Screening crystals of space group Im-3m for a target elastic constant C12

Among 13 crystals of space group Im-3m, the search is for one with an elastic constant C12 of 81.36 GPa within 7.00 GPa, using PBEsol calculations in the unnamed code, one candidate at a time. Earlier calculations give the formation energy of each candidate, as listed below.

| candidate | formation energy (eV/atom) |
|---|---|
| MnNi4Ge3 | -0.17 |
| Mn3AlNi4 | -0.13 |
| Mn3AlIr4 | -0.28 |
| LiMg4B3N6 | -0.80 |
| Ti3W5 | 0.00 |
| V7Rh | -0.18 |
| Mn3AlCo4 | -0.16 |
| V3W5 | -0.09 |
| Nb3W5 | -0.06 |
| Rb4Br3Cl | -1.86 |
| Fe4Co3Ni | 0.01 |
| Sc4Al3Ru | -0.50 |
| K3W4O12 | -2.25 |

Earlier results for crystals of space group Im-3m show that those with a higher formation energy mostly have a higher elastic constant C12, and this guides the choice.

1. The first candidate is Ti3W5, with an elastic constant C12 of 189.83 GPa.
2. This is too high, so a crystal with a lower formation energy is next: LiMg4B3N6, with -0.80 eV/atom. It gives 43.70 GPa.
3. According to a straight line through the last two points, a formation energy of about -0.59 eV/atom should meet the target. The closest remaining choice, Sc4Al3Ru at -0.50 eV/atom, gives 82.38 GPa.

Thus the crystal being looked for is found after three runs.